At which shear strain between [110] and [001] does the minimum direct gap of BaTiO3 (cubic perovskite) reach 1.89 eV, within 0.01 eV? Calculations with PBEsol in GPAW 26.7.0 answer this. We can run at 0, +0.75, +1.5 and +2.25 % and at no other setting.

The run at +0.75 % comes first and gives 1.85 eV. Since the value is too low and one run leaves the direction open, we test 0 % and get 1.89 eV. That is within tolerance, so no further run is needed. The search took two runs.